At what thickness of a film with (0001) faces does SiO2 (P3_221) reach a band gap of 3.75 eV, within 0.01 eV? To find out, I run calculations with PBE+D3(BJ) in VASP 6.6.1. These calculations start from structures relaxed earlier with PBEsol. The calculations can be set up at 7.3, 9.1, 10.9 and 12.7 Å, and at no other settings.

First run: at 10.9 Å, the value is 3.79 eV. That is higher than wanted. A second run at 12.7 Å, to find the direction, gives 3.82 eV. That moved away from the target. Going the other way, to 7.3 Å, gives 3.66 eV. Between 7.3 Å and 10.9 Å the value passes the target, so 9.1 Å is next. It gives 3.75 eV. This lies within the tolerance of the target, so the search ends here.